**Screening crystals of two elements by density**

This entry identifies which of 14 crystals of two elements has a density of 9.59 g/cm³, within 0.40 g/cm³. It calculates the density for one candidate at a time with PBE in the unnamed code. Each candidate comes with a known mean atomic mass, given below.

| candidate | structure | mean atomic mass (u) |
|---|---|---|
| NaHf2 | P6/mmm | 126.7 |
| Ca2P | antifluorite | 37.0 |
| TiIn2 | P4/mmm | 92.5 |
| Ag3Sb2 | R-3m | 113.4 |
| Li2O2 | P6_3/mmc | 11.5 |
| Hg6H | Cmmm | 172.1 |
| GaSb | CsCl type | 95.7 |
| ZnOs2 | P6/mmm | 148.6 |
| Cd8H | R-3m | 100.0 |
| InF | wurtzite | 66.9 |
| PbS2 | fluorite | 90.4 |
| GaAs2 | P-6m2 | 73.2 |
| Lu4Pd | Pm-3m | 161.3 |
| Cd2S5 | P1 | 55.0 |

The search relies on a trend from earlier results for crystals of two elements: where the mean atomic mass is higher, the density is mostly higher as well. The search starts with TiIn2, whose density comes out at 6.95 g/cm³. That is too low, so the next candidate has a higher mean atomic mass: NaHf2, with a mean atomic mass of 126.7 u. It gives 8.75 g/cm³. A linear estimate from the last two results places the target near a mean atomic mass of 142.7 u. The closest candidate left is ZnOs2, at 148.6 u, which yields 16.63 g/cm³. The search ends without a match. The results so far and the rule that guides the search place the wanted crystal at a mean atomic mass between 126.7 u and 148.6 u, but no untried candidate falls in that range. The closest result belongs to NaHf2, at 8.75 g/cm³.